Of 10 films that contain tungsten, I want the one whose density of states near the Fermi level is 0.206 states/eV per atom, within 0.020 states/eV per atom. Calculations with r2SCAN in VASP are done for one candidate at a time. Below, the candidates are listed with their mean nearest-neighbour distance, taken from earlier calculations.

\begin{tabular}{lrrr}
\hline
candidate & crystal structure & film & mean nearest-neighbour distance (Å) \\
\hline
TaW3Si8(001) & C2/m & 11.9 Å & 2.55 \\
NbAl6W(010) & C2/m & 9.7 Å & 2.65 \\
Ta2W2Mo3(110) & C2/m & 13.1 Å & 2.68 \\
NbW(010) & Cmmm & 11.3 Å & 2.75 \\
WB2(10-10) & P6\_3/mmc & 10.1 Å & 1.90 \\
WAs(110) & I4\_1md & 5.9 Å & 2.52 \\
ReW2(001) & Fmmm & 13.3 Å & 2.67 \\
WN(11-20) & WC type & 10.0 Å & 2.15 \\
Ta2WMoSi8(010) & Cmm2 & 8.0 Å & 2.52 \\
Ti2TaW3(11-20) & P3m1 & 4.5 Å & 2.56 \\
\hline
\end{tabular}

For films that contain tungsten, those whose mean nearest-neighbour distance is larger have mostly had a density of states near the Fermi level that is higher as well, according to earlier results. That guides which candidate comes next. I start with Ta2WMoSi8(010), which gives 0.426 states/eV per atom. That is too high, so the next candidate should have a smaller mean nearest-neighbour distance: WN(11-20), with 2.15 Å. It gives 0.415 states/eV per atom. Too high, so I pick WB2(10-10), whose mean nearest-neighbour distance is smaller at 1.90 Å. Its result is 0.206 states/eV per atom. So this is the crystal that fits the target of 0.206 states/eV per atom. The search ends after three runs.